This section determines the biaxial strain in the (111) plane that brings the mean nearest-neighbour distance of SrTiO3 (cubic perovskite) to 2.1078 Å within 0.0040 Å. The calculations use PET-MAD-S 1.6 in UPET. The setting must come from the list -4.5, -3, -1.5 and 0 %, as these are the only values at which a run is possible.

At 0 %, the starting point, the calculation yields 2.1148 Å.

The value so far is too high. Since stretching a crystal usually moves its atoms apart, the next run moves to -3 %, which gives 2.0778 Å.

With the target enclosed by the runs at -3 % and 0 %, we choose -1.5 % in between. It yields 2.0959 Å.

Between the neighbouring settings -1.5 % and 0 % the result passes the target of 2.1078 Å, but neither of them lands within the tolerance. The nearest result belongs to 0 % and equals 2.1148 Å. A straight line through both results meets the target at roughly -0.6 %.